Ag2Pt3Ru5 (Cmmm): strain along [100] under uniaxial stress required for a target volume per atom

For Ag2Pt3Ru5 (Cmmm), the strain along [100] under uniaxial stress giving a volume per atom of 15.161 Å³ within 0.020 Å³ is located with PBE calculations in the unnamed code. The accessible settings are limited to -3, -1.5, 0, +1.5 and +3 %.

Starting at -3 %, the result is 14.937 Å³. The value so far is too low. Since stretching a crystal usually gives it more volume, the next setting is 0 %, which gives 15.051 Å³.

A straight line through the last two runs reaches the target at about +2.9 %. The nearest available setting, +3 %, gives 15.198 Å³. Since the target falls between the results at 0 % and +3 %, we run at +1.5 %, which lies between them, and obtain 15.122 Å³. Neither +1.5 % nor +3 %, which are neighbours among the available settings, gives a result within tolerance, although the target 15.161 Å³ lies between their results. Of the two, +3 % is closer, with 15.198 Å³. A linear estimate places the target at about +2.3 %.